# On the biaxial strain in the (0001) plane required for a given volume per atom of GaNi6Sn (P-6m2)

The aim was a volume per atom of 12.73 Å³ for GaNi6Sn (P-6m2), to within 0.04 Å³, by adjusting the biaxial strain in the (0001) plane. The calculations used PBE in GPAW. The available settings are limited to 0, +1.2, +2.4 and +3.6 %, so the answer has to be taken from among these.

At 0 %, the calculation gives 12.27 Å³. At this point the result is too low. It is known that stretching a crystal usually gives it more volume, so the search moves to +1.2 %. This gives 12.45 Å³.

Drawing a straight line through the two most recent points puts the target near +3.1 %, so the next run is at +3.6 %, the closest setting available, and it yields 12.81 Å³. The results at +1.2 % and +3.6 % are on either side of the target. A run at +2.4 %, in between, gave 12.63 Å³. The target of 12.73 Å³ falls between the results obtained at the neighbouring settings +2.4 % and +3.6 %. Neither is within the tolerance, so no setting is found. The closest result is the one for +3.6 %, namely 12.81 Å³. A linear estimate between the two points gives about +3.1 %.